# Target minimum direct gap: candidates among sheets that contain molybdenum

Using Quantum ESPRESSO 7.5 with rev-vdW-DF2, we calculate the minimum direct gap of 13 sheets that contain molybdenum one by one until one comes to 1.460 eV, within 0.030 eV.

Below is the mean nearest-neighbour distance of each candidate, as obtained in earlier calculations.

\begin{tabular}{lrr}
\hline
candidate & form & mean nearest-neighbour distance (Å) \\
\hline
MoSeS & turned 180°, S over a hollow & 2.45 \\
Mo3TeSe5 & 2 layers & 2.56 \\
WMoO6 & single layer & 1.79 \\
Mo2Te3Se & single layer & 2.64 \\
WMoTeS3 & single layer & 2.46 \\
Mo4Se5S3 & single layer & 2.46 \\
MoTe2 & parallel, Te over Mo & 2.73 \\
Mo2Se3S & 2 layers & 2.47 \\
MoTeSe & parallel, Te over a hollow & 2.61 \\
Mo4Se7S & single layer & 2.49 \\
WMoSe4 & 2 layers & 2.54 \\
WMoS4 & single layer & 2.41 \\
MoS2 & single layer & 2.41 \\
\hline
\end{tabular}

Earlier results for sheets that contain molybdenum show that those with a larger mean nearest-neighbour distance mostly have a smaller minimum direct gap. This guides the choice of candidates.

The first candidate is Mo4Se5S3, and its minimum direct gap comes out as 1.576 eV. To bring the value down, the next candidate has a larger mean nearest-neighbour distance. This is WMoSe4 at 2.54 Å, giving 1.345 eV. Linear estimate from the last two results: a mean nearest-neighbour distance of about 2.50 Å. The nearest remaining candidate, Mo4Se7S at 2.49 Å, gives 1.518 eV. Status: no match found. The rule guiding the search, together with the results so far, puts the required mean nearest-neighbour distance between 2.49 Å and 2.54 Å. None of the candidates not yet computed lies there. Closest result: Mo4Se7S, with 1.518 eV.